### Which of the crystals of space group Cm has the wanted estimated Vickers hardness

You want to know which of 11 crystals of space group Cm comes to an estimated Vickers hardness of 6.8 GPa, give or take 0.1 GPa. I work through them one at a time with PBE in VASP 6.6.1.

We already have the formation energy for every candidate from earlier calculations. They are:

| candidate | formation energy (eV/atom) |
|---|---|
| AlIn2As2P | -0.3269 |
| In3SbAsP | -0.1588 |
| AlGaIn2AsP3 | -0.3450 |
| AlGaInP3 | -0.4075 |
| AlGa2P2N | -0.4386 |
| Al4As3P | -0.5185 |
| Al2InAsP2 | -0.4445 |
| Al4Sb2AsP | -0.3222 |
| Ga4SbAsP2 | -0.2848 |
| AlGa2InSb4 | -0.1403 |
| Ga4SbAs2P | -0.2822 |

Earlier results for crystals of space group Cm show that those with a higher formation energy mostly have a lower estimated Vickers hardness, and I use that to guide the choice. I start with AlGa2InSb4, which gives 3.8 GPa. Since the result lies below the target, I pick AlGa2P2N, whose formation energy is lower at -0.4386 eV/atom. It gives 8.9 GPa. A straight line through the last two results puts the target at a formation energy of about -0.3158 eV/atom. Of the crystals left, Al4Sb2AsP comes nearest (-0.3222 eV/atom), and it gives 5.3 GPa. From the last two results, a straight line gives about -0.3707 eV/atom for the formation energy. I take AlGaIn2AsP3 (-0.3450 eV/atom), the nearest candidate left, and get 5.6 GPa. That is too low, so I take a crystal with a lower formation energy next: AlGaInP3, whose formation energy is -0.4075 eV/atom. It gives 6.3 GPa. I have no untried candidate left in the range that matters. The data and the search rule put the formation energy of the wanted crystal between -0.4386 eV/atom and -0.4075 eV/atom, yet every remaining crystal lies outside that window. AlGaInP3 comes closest with 6.3 GPa.